### Adjusting the share of Te replaced by Se to obtain the required volume per atom in HgTe (zinc blende)

This section determines, by PBE+D4 calculations in CP2K, the share of Te replaced by Se that brings the volume per atom of HgTe (zinc blende) to 34.06 Å³ with a tolerance of 0.30 Å³. Runs may be carried out at 0, 25, 50, 75 and 100 %, and at no other settings.

Starting at 75 % yields 31.20 Å³. Since the result falls short of the target and one run alone cannot indicate the direction, a second run at 100 % is made. This gives 29.78 Å³. A straight line through the last two runs reaches the target at about 25 %. The nearest available setting is 25 %, which gives 34.15 Å³. This is within tolerance of the target, so the search ends here.

The table below gives each of the runs described above, in the order in which they were completed.

| share replaced (%) | volume per atom (Å³) |
|---|---|
| 75 | 31.20 |
| 100 | 29.78 |
| 25 | 34.15 |